Here, 13 crystals of space group R3m are candidates, and the task is to find one whose minimum direct gap is 3.6 eV, within 0.1 eV. Minimum direct gap is calculated for each in turn with r2SCAN in GPAW. The table below lists the volume per atom of each candidate, taken from earlier calculations.

| candidate | volume per atom (Å³) |
|---|---|
| BaCO3 | 15.1 |
| KNO3 | 15.0 |
| CdPbTeS | 27.0 |
| Tl3Se3N | 26.6 |
| NaAgBrCl | 23.5 |
| ZnInAsSe | 25.7 |
| GaAlSb2 | 29.0 |
| BeHgS2 | 19.8 |
| ZnAlSbS | 24.6 |
| CsGeCl3 | 31.6 |
| InTlSe2 | 27.1 |
| NaNbO3 | 12.4 |
| LiAlSe2 | 23.2 |

The choice is guided by earlier results for crystals of space group R3m: those with a larger volume per atom mostly have a smaller minimum direct gap. Starting with InTlSe2, the minimum direct gap comes out as 1.0 eV. BeHgS2 follows, as its volume per atom of 19.8 Å³ is smaller and the last result was too low. The result is 1.2 eV. Too low. Next comes NaNbO3, whose volume per atom is smaller at 12.4 Å³, and it gives 4.1 eV. The last two results, joined by a straight line, suggest a volume per atom near 13.7 Å³. Next is KNO3 (15.0 Å³), the closest remaining, with 3.6 eV. Here the result falls within the tolerance, identifying this crystal as the one looked for.